The question was at which strain along [001] under uniaxial stress the mean nearest-neighbour distance of WGe2 (I4/mmm) came to 2.688 Å, within 0.002 Å. This was answered by PBEsol calculations in VASP. Only the settings -1.5, -0.75, 0, +0.75 and +1.5 % were available for runs.

The first run, at -1.5 %, gave 2.655 Å.

The value so far was too low. Since stretching a crystal usually moves its atoms apart, the next run used 0 %, on the side this pointed to, and gave 2.677 Å.

A straight line through the last two runs reached the target at about +0.75 %. The nearest available setting was +0.75 %, which gave 2.687 Å.

The result lay within the tolerance, so the search stopped there.